Candidates from 12 sheets that contain bromine are calculated one by one with PBEsol in VASP 6.6.1 until one has an in-plane Young's modulus of 48 N/m within 2 N/m.

Earlier calculations give the following values of mean nearest-neighbour distance for the candidates.

\begin{tabular}{lr}
\hline
candidate & mean nearest-neighbour distance (Å) \\
\hline
NbS2Br2 & 2.3780 \\
LiBr & 2.5004 \\
CoBrCl & 2.4307 \\
SrIBr & 3.1172 \\
AgSbBr4 & 2.7940 \\
SbBrO & 2.5294 \\
CdHgBr4 & 2.7802 \\
PbBr2 & 3.0266 \\
Pb2BrN & 2.4468 \\
ZnBr2 & 2.6008 \\
NiBr2 & 2.4982 \\
ZnGeBr6 & 2.5036 \\
\hline
\end{tabular}

Among sheets that contain bromine, a larger mean nearest-neighbour distance has mostly gone with a lower in-plane Young's modulus in earlier results. The choice is guided by this.

ZnBr2 comes first and gives 34 N/m. The value falls short of the target, so Pb2BrN, with a smaller mean nearest-neighbour distance of 2.4468 Å, comes next and gives 42 N/m. Since the result is too low, we turn to a smaller mean nearest-neighbour distance and take NbS2Br2 (2.3780 Å). It gives 47 N/m. This is the crystal sought, and the search ends.